A wanted transverse speed of sound among crystals of space group Cmmm: search notes

I look among 10 crystals of space group Cmmm for one with a transverse speed of sound of 2.201 km/s, to within 0.100 km/s. Each candidate is calculated in turn with PET-OMAD-S in UPET. The volume per atom of every candidate is known from earlier calculations. I list them here.

```json
[
  {"candidate": "Cd2SnPbS4", "volume per atom (Å³)": 22.13},
  {"candidate": "WMo2O9", "volume per atom (Å³)": 14.96},
  {"candidate": "AlMo", "volume per atom (Å³)": 14.89},
  {"candidate": "Li3BiSe4", "volume per atom (Å³)": 20.27},
  {"candidate": "NaBiS2", "volume per atom (Å³)": 23.36},
  {"candidate": "HfNb7N8", "volume per atom (Å³)": 10.61},
  {"candidate": "NbAl", "volume per atom (Å³)": 16.43},
  {"candidate": "AlW", "volume per atom (Å³)": 15.06},
  {"candidate": "TiNbAl6", "volume per atom (Å³)": 15.64},
  {"candidate": "ScHfCo4Si4", "volume per atom (Å³)": 13.09}
]
```

My choice follows earlier results for crystals of space group Cmmm, in which a larger volume per atom mostly came with a lower transverse speed of sound.

I begin with WMo2O9 and get 4.678 km/s. Too high. I switch to a larger volume per atom, choosing NaBiS2 at 23.36 Å³: 2.240 km/s. This is the crystal sought. Search finished after two runs.